# NbC (rock salt): adjusting share of Nb replaced by W to reach a prescribed density

The question addressed is which share of Nb replaced by W brings the density of NbC (rock salt) to 13.97 g/cm³, within 0.40 g/cm³. Answers are obtained from LDA calculations carried out in SIESTA. Within this study, a crystal can be evaluated at 0, 25, 50, 75 and 100 % only.

The initial setting is 25 %. This gives 9.93 g/cm³. This is below the target, and a single run does not show in which direction to move. A second run is therefore made at 0 %, giving 8.00 g/cm³. Drawing a straight line through the two most recent points, one expects the target at roughly 77 %. The run at 75 %, the nearest available setting, gives 13.95 g/cm³. The target of 13.97 g/cm³ is thereby met within the tolerance, and the search stops here.